The aim was to find the biaxial strain in the (0001) plane at which the band gap of MoSeS (P-3m1) reached 0.48 eV, within 0.03 eV. Calculations with LDA (VWN) in FLEUR MaX-R8.1 were used. The geometries came from an earlier relaxation with r2SCAN+D3(BJ). Runs were possible only at -1.6, -0.8, 0, +0.8 and +1.6 %.

The search started at 0 %, which gave 0.57 eV. Since the result was too high and the direction was not yet known, a run at -0.8 % was added. It returned 0.73 eV. The last two results, joined by a straight line, pointed to about +0.45 %. The nearest setting was +0.8 %, which gave 0.42 eV. The target, 0.48 eV, was bracketed by 0 % and +0.8 % but not reached within the tolerance by either. Of the two, +0.8 % was closer and gave 0.42 eV. On a straight line between the results, the target fell at about +0.48 %.